My aim was to find the biaxial strain in the (010) plane for which the band gap of I2O5 (P2_1/c) comes to 4.003 eV with an accuracy of 0.005 eV. I did this with HSE06@PBE in GPAW 26.7.0. All structures were taken from an earlier relaxation with r2SCAN. I could only run the calculations at -3, -1.5, 0, +1.5 and +3 %.

I began with a run at 0 %, which gave 4.039 eV.

Since the result was too high and a single run did not show the direction, I ran a second calculation at −3 %, which gave 3.985 eV.

I drew a straight line through my last two results, which crosses the target near −2.0 %. The nearest setting available was −1.5 %, giving 4.006 eV.

Since this lies within the tolerance, I took it as the final result and stopped.

For reference, the table gives each of these runs in the sequence I ran them.

```
strain (%)  band gap (eV)
0                   4.039
−3                  3.985
−1.5                4.006
```